## The maximum zone-centre phonon frequency without LO shift across crystals that contain lanthanum: locating a target value

Which of 14 crystals that contain lanthanum has a maximum zone-centre phonon frequency without LO shift of 375 cm⁻¹ (tolerance 30 cm⁻¹)? Candidates are evaluated sequentially with PBEsol in VASP.

For each candidate, the bulk modulus is available from earlier calculations and is given in the table below.

<table>
<tr><th>candidate</th><th>structure</th><th>bulk modulus (GPa)</th></tr>
<tr><td>LaMg</td><td>CsCl type</td><td>37.08</td></tr>
<tr><td>LaMgNO</td><td>P4/mmm</td><td>126.14</td></tr>
<tr><td>LaHg3</td><td>Cu3Au type</td><td>59.88</td></tr>
<tr><td>La2YCu3O6</td><td>C2/m</td><td>115.53</td></tr>
<tr><td>NaLaTa2O6</td><td>Fm-3m</td><td>210.81</td></tr>
<tr><td>LaYSe3</td><td>P3m1</td><td>56.23</td></tr>
<tr><td>LaSc2BiO6</td><td>R3</td><td>127.00</td></tr>
<tr><td>KLaSn2O6</td><td>P4/mmm</td><td>156.94</td></tr>
<tr><td>LaSc2N3</td><td>P-3m1</td><td>170.70</td></tr>
<tr><td>LaB2C2</td><td>P4/mbm</td><td>173.08</td></tr>
<tr><td>LaAlGe</td><td>I4_1md</td><td>78.83</td></tr>
<tr><td>NaLaTi2O6</td><td>P4/mmm</td><td>192.18</td></tr>
<tr><td>LaRu2P2</td><td>I4/mmm</td><td>124.78</td></tr>
<tr><td>LaAlPbO4</td><td>I4mm</td><td>157.00</td></tr>
</table>

For crystals that contain lanthanum, a higher maximum zone-centre phonon frequency without LO shift is mostly found together with a higher bulk modulus, according to earlier results. Candidates are chosen accordingly.

The first candidate, LaMgNO, gives a maximum zone-centre phonon frequency without LO shift of 483 cm⁻¹. Since the result is too high, the next candidate has a lower bulk modulus. La2YCu3O6, with 115.53 GPa, gives 681 cm⁻¹. The result for La2YCu3O6 moved away from the target, contrary to the rule of thumb, indicating that bulk modulus is not the only factor. The next candidate, LaHg3, has a lower bulk modulus of 59.88 GPa, chosen because the last result was too high. Its result is 101 cm⁻¹. A straight line through the last two results places the target at a bulk modulus of about 86.17 GPa. The closest remaining candidate is LaAlGe (78.83 GPa), which gives 358 cm⁻¹. This crystal meets the criterion. The search ends after four runs.